Using PBEsol in GPAW 26.7.0, we look for the biaxial strain in the (0001) plane at which the volume per atom of LiCrPBr (P3m1) equals 17.95 Å³ to within 0.07 Å³. Keep in mind that calculations can be run only at 0, +1.5, +3 and +4.5 %, so the answer has to be one of these settings.

A first run at 0 % yields 17.47 Å³. The result so far is too low, and stretching a crystal usually gives it more volume. On that basis the search continues with +3 %, which returns 18.15 Å³. A straight line through the last two runs reaches the target at about +2.1 %. The nearest available setting is +1.5 %, which gives 17.81 Å³. Settings +1.5 % and +3 % bracket the target of 17.95 Å³, but neither result lies within the tolerance, and there is no available setting between them. The best we can report is +1.5 %, which gave 17.81 Å³. Linear interpolation between the two places the target at about +2.1 %.